I want the strain along [010] under uniaxial stress that brings the density of ZrHf3SeS7 (Cm) to 5.91 g/cm³, within 0.01 g/cm³, and I find it through PBE+D3(BJ) calculations in VASP. The available settings are -2.4, -1.2, 0, +1.2 and +2.4 %. I cannot run the calculation at any other value.

Starting at 0 %, I get 5.87 g/cm³. At this point the result was too low. It is known that stretching a crystal usually lowers its density, so the next run used −1.2 % and gave 5.91 g/cm³. The search is complete after two runs, as the result falls within the tolerance.